We search for the share of Ge replaced by Si that brings the volume per atom of GeSn (Imm2) to 27.70 Å³ ± 0.10 Å³. All runs use PBE in VASP 6.6.1. Only the settings 0, 25, 50, 75 and 100 % can be used.

The first run, at 0 %, gives 29.97 Å³.
The search started at an end of the range. That result is too high. The remaining settings all lie on one side. We run 25 % next and obtain 29.35 Å³.
Drawing a straight line through the last two results gives about 92 %. At 100 %, the nearest setting, the result is 27.71 Å³.
This lies within the tolerance. The search stops here, after three runs.